### Searching films that contain scandium for a target minimum direct gap

Which of 15 films that contain scandium has a minimum direct gap of 2.512 eV, within 0.100 eV? The minimum direct gap is calculated with PBEsol in VASP, one candidate at a time. Earlier calculations give the mean nearest-neighbour distance of each candidate, as listed below.

```json
[
  {"candidate": "Sc2Ni2SnTe(11-20)", "crystal structure": "R3m", "film": "4.3 Å", "mean nearest-neighbour distance (Å)": 2.422},
  {"candidate": "ScAl3N4(010)", "crystal structure": "Cm", "film": "6.4 Å", "mean nearest-neighbour distance (Å)": 1.854},
  {"candidate": "ScAlO3(001)", "crystal structure": "Pnma", "film": "4.9 Å", "mean nearest-neighbour distance (Å)": 1.881},
  {"candidate": "ScTlSe2(11-20)", "crystal structure": "R-3m", "film": "5.8 Å", "mean nearest-neighbour distance (Å)": 2.735},
  {"candidate": "ScGaHgO4(11-20)", "crystal structure": "R3m", "film": "5.0 Å", "mean nearest-neighbour distance (Å)": 1.878},
  {"candidate": "ScZnInO4(11-20)", "crystal structure": "R3m", "film": "8.5 Å", "mean nearest-neighbour distance (Å)": 1.991},
  {"candidate": "ScInTeS(11-20)", "crystal structure": "–", "film": "7 Å, Te at the surface", "mean nearest-neighbour distance (Å)": 2.679},
  {"candidate": "ScTaO4(001)", "crystal structure": "P2/c", "film": "10.2 Å", "mean nearest-neighbour distance (Å)": 1.929},
  {"candidate": "YSc2InN4(100)", "crystal structure": "I-4m2", "film": "11.6 Å", "mean nearest-neighbour distance (Å)": 2.220},
  {"candidate": "ScInN2(11-20)", "crystal structure": "P3m1", "film": "5.3 Å", "mean nearest-neighbour distance (Å)": 2.049},
  {"candidate": "Sc3AlInN5(110)", "crystal structure": "I4mm", "film": "4.4 Å", "mean nearest-neighbour distance (Å)": 2.084},
  {"candidate": "YScAlN3(11-20)", "crystal structure": "P3m1", "film": "6.4 Å", "mean nearest-neighbour distance (Å)": 2.004},
  {"candidate": "Sc2O3(11-20)", "crystal structure": "R-3", "film": "5.4 Å", "mean nearest-neighbour distance (Å)": 2.008},
  {"candidate": "ScAgS2(11-20)", "crystal structure": "R3m", "film": "5.5 Å", "mean nearest-neighbour distance (Å)": 2.418},
  {"candidate": "Sc2AlIn2N5(010)", "crystal structure": "Imm2", "film": "6.8 Å", "mean nearest-neighbour distance (Å)": 2.180}
]
```

Within films that contain scandium, mean nearest-neighbour distance and minimum direct gap mostly move in opposite directions in earlier results, with a larger mean nearest-neighbour distance giving a smaller minimum direct gap. This guides which candidate comes next.

Sc3AlInN5(110) comes first. Its minimum direct gap is 0.690 eV. The value falls short, so the next candidate has a smaller mean nearest-neighbour distance: ScAl3N4(010) (1.854 Å), giving 2.606 eV. This crystal meets the target within the tolerance, which ends the search.